### A target formation energy among crystals that contain barium

The task is to identify which of 15 crystals that contain barium reaches a formation energy of -0.434 eV/atom within 0.100 eV/atom. Calculations with SevenNet-l3i5 in SevenNet 0.13.0 treat one candidate at a time. The table below lists the mean nearest-neighbour distance of every candidate, taken from earlier calculations.

| candidate | structure | mean nearest-neighbour distance (Å) |
|---|---|---|
| Ba4Mg2P3Cl3 | C2/m | 2.78 |
| BaRuBi2 | I4/mmm | 3.09 |
| Ba3ZrSnPbO9 | Amm2 | 2.28 |
| BaCa4Si3 | P4/mmm | 2.99 |
| Ba2NbRuO6 | Fm-3m | 2.21 |
| Ba2SrHf3O9 | Cmmm | 2.26 |
| BaSrTi2O6 | R3m | 2.06 |
| BaTiO3 | P4mm | 2.10 |
| Ba2ZrTiO6 | P4/mmm | 2.21 |
| Ba5SrGaBiO2 | Pmm2 | 2.94 |
| BaZrAl2S6 | I-42m | 2.52 |
| BaSrZr2O6 | R3m | 2.23 |
| Ba2ZrRuO6 | Fm-3m | 2.22 |
| BaNaLaTeO6 | F-43m | 2.16 |
| Ba2SrTi3O9 | Amm2 | 2.07 |

Among crystals that contain barium, a larger mean nearest-neighbour distance mostly goes with a higher formation energy, according to earlier results. The search makes use of this.

First, Ba3ZrSnPbO9 is calculated, giving a formation energy of -2.374 eV/atom. Because the result is too low, Ba5SrGaBiO2 is calculated next. Its mean nearest-neighbour distance of 2.94 Å is larger, and it yields -1.382 eV/atom. The result lies below the target. The search therefore moves to BaRuBi2, whose mean nearest-neighbour distance is larger at 3.09 Å, and obtains -0.349 eV/atom. This crystal fulfils the condition, which concludes the search.